# Selecting from crystals of three elements by Debye temperature

Which of 13 crystals of three elements has a Debye temperature of 223 K, within 20 K? To find out, we calculate the Debye temperature of one candidate after another with r2SCAN in the unnamed code. Earlier calculations provide the volume per atom for every candidate, as summarised below.

| candidate | volume per atom (Å³) |
|---|---|
| ThCs2F6 (P-62m) | 19.4 |
| ScHfN2 (P4/mmm) | 11.4 |
| Ti2VPt (Heusler) | 15.2 |
| Zr3CN2 (I4/mmm) | 12.4 |
| In6AsN5 (P31m) | 17.2 |
| Nb3AlC2 (P6_3/mmc) | 13.4 |
| Zr2InC (P6_3/mmc) | 18.4 |
| ZnHgS2 (P6_3mc) | 22.6 |
| GaInO3 (R32) | 11.1 |
| BaClF (P4/nmm) | 23.4 |
| Si2SnC (P31m) | 17.4 |
| Hf2Nb4C3 (C2/m) | 14.8 |
| Si4SnC5 (I-4m2) | 11.3 |

For crystals of three elements, previous results indicate that the Debye temperature is mostly lower where the volume per atom is larger. This trend is used to choose candidates.

We start with Ti2VPt, which gives 372 K. This is too high, so a crystal with a larger volume per atom is next: Zr2InC, whose volume per atom is 18.4 Å³. It gives 447 K. Contrary to the rule of thumb, Zr2InC lies further from the target than before. So the volume per atom does not decide alone, and we go on. Since the value is too high, the next candidate is ZnHgS2, with a larger volume per atom of 22.6 Å³. Its result is 227 K. Since this is within the tolerance of the target, no further crystals need to be examined.